**Sn3Se4S2 (single layer): locating the share of Sn replaced by Ge that yields a chosen lattice parameter a**

The question is at which share of Sn replaced by Ge the lattice parameter a of Sn3Se4S2 (single layer) reaches 3.64 Å, within 0.01 Å. Calculations with PBEsol in GPAW 26.7.0 are used to answer it. It should be recorded that runs were possible at 0, 33.3, 50 and 83.3 % and at no other settings.

At 0 %, the result was 3.75 Å. Because the first run was made at the extreme setting and its result was too high, the search can proceed in one direction only. The run at 33.3 % followed and gave 3.68 Å.

The last two results, joined by a straight line, indicate roughly 52 %. At 50 %, the closest setting, the result was 3.64 Å. This result falls within the accepted tolerance around the target of 3.64 Å. No further setting was tested.